The goal is a crystal with a volume per atom of 29.9 Å³. A deviation of up to 0.7 Å³ is accepted. There are 12 crystals of three elements to choose from. We calculate them one by one with MACE-MPA-0 in MACE 0.3.16. The known mean atomic mass of the candidates is as follows.

| candidate | mean atomic mass (u) |
|---|---|
| MgSiP2 (I-42d) | 28.58 |
| SrGeSe3 (cubic perovskite) | 79.43 |
| Cd3SiO (Imma) | 76.26 |
| MgCo2O3 (P3m1) | 31.69 |
| ScInO3 (P3m1) | 41.55 |
| TaV4C5 (I4/mmm) | 44.48 |
| CuInS2 (P1) | 60.62 |
| Zn2HgTe3 (I2_12_12_1) | 119.02 |
| ScBiO3 (P4mm) | 60.39 |
| NaH2N (I-4) | 9.75 |
| ScAlN2 (P4/nmm) | 24.99 |
| NdSbTe (P4/nmm) | 131.20 |

In earlier results for crystals of three elements, the mean atomic mass and the volume per atom mostly rise together. A higher mean atomic mass thus points to a larger volume per atom. This guides the choice.

The search begins with MgSiP2, which gives a volume per atom of 21.2 Å³.

This is too low. So a crystal with a higher mean atomic mass is next: Cd3SiO, with a mean atomic mass of 76.26 u. It gives 18.8 Å³.

Cd3SiO does not follow the rule of thumb. Its result is further from the target. Other factors besides the mean atomic mass must matter. We go on. Since the result is too low, NdSbTe comes next. Its mean atomic mass of 131.20 u is higher. The calculation gives 30.2 Å³.

The crystal matches the target within the tolerance. The search ends.